Which of 12 crystals that contain silver has an elastic constant C12 of 111.8 GPa, within 3.0 GPa? The elastic constant C12 is calculated with PBEsol in CP2K 2026.2, one candidate at a time. The formation energy of the candidates, from earlier calculations, is as follows.

```
candidate           formation energy (eV/atom)
AgPN2 (I-42d)                          -0.1560
Lu2AgGe2 (P4/mbm)                      -0.6734
SrAg2S2 (I4_1/amd)                     -0.8893
CdCuAgSiS4 (I-4)                       -0.5188
AgAuPb2 (Heusler)                       0.0993
ScAgO2 (R-3m)                          -2.3418
ZrAg (P4/nmm)                          -0.1581
ZrCu2Ag (Heusler)                      -0.1072
YAg2 (P6/mmm)                          -0.2659
ZnAg (CsCl type)                       -0.0646
LiAg (CsCl type)                       -0.1905
AlCd2AgSe4 (I-42m)                     -0.5649
```

The choice is guided by earlier results for crystals that contain silver, in which a higher formation energy mostly comes with a higher elastic constant C12.

1. We begin with Lu2AgGe2. Its elastic constant C12 comes out as 62.6 GPa.
2. Too low. A higher formation energy should help, so the next candidate is ZnAg, with a formation energy of -0.0646 eV/atom. It gives 112.3 GPa.

Its value matches the target of 111.8 GPa within the tolerance, and the search stops after two runs.